This search looked for the share of Se replaced by S at which AlAgSe2 (I-42d) had a band gap of 1.08 eV, within 0.04 eV. All runs used PBEsol in GPAW 26.7.0. Only the settings 0, 25, 50, 75 and 100 % were accessible to the calculations.

A first run was made at 100 %. It gave 1.79 eV. The opening run sat at one end of the range of settings, and its result was too high. That left settings on one side only, and the run at 50 % that followed gave 1.45 eV. That moved toward the target without reaching it, and we continued to 0 %, which gave 1.06 eV. The value fell within the tolerance around the target of 1.08 eV, which ended the search. An interpolation between the runs gave about 2.6 % as the setting for exactly 1.08 eV.